In this exercise, the pressure is varied until the lattice parameter c of HgPbSeS (R3m) lies within 0.01 Å of 23.87 Å. The lattice parameter c is calculated with LDA in SIESTA. You may choose from 0, 1, 2 and 3 GPa, and no other settings are possible.

The first run, at 0 GPa, gives 24.08 Å. So far the result is too high, and it is known that pressure usually shortens the lattice parameters. The search therefore continues with 1 GPa and obtains 23.96 Å. Taking a straight line through the last two points, the target falls at about 1.8 GPa. Running at the nearest setting, 2 GPa, gives 23.87 Å. With 23.87 Å at 2 GPa, the search is finished after three runs.

To summarise, the next table shows all of these runs in the order they were performed.

```
pressure (GPa)  c (Å)
0               24.08
1               23.96
2               23.87
```